For MgF2 (rutile), I searched for the biaxial strain in the (001) plane that brings the mean nearest-neighbour distance to 1.9935 Å ± 0.0020 Å. All runs used PBE in VASP. My runs are restricted to a fixed set of settings, namely -1.6, -0.8, 0, +0.8 and +1.6 %.

Starting point: -1.6 %, result 1.9786 Å.

The value so far is too low. Since stretching a crystal usually moves its atoms apart, I moved to -0.8 %, which gave 1.9939 Å.

The result lies within the tolerance of the target, so no further runs are needed.

Interpolating between the runs, exactly 1.9935 Å would be reached at about -0.821 %.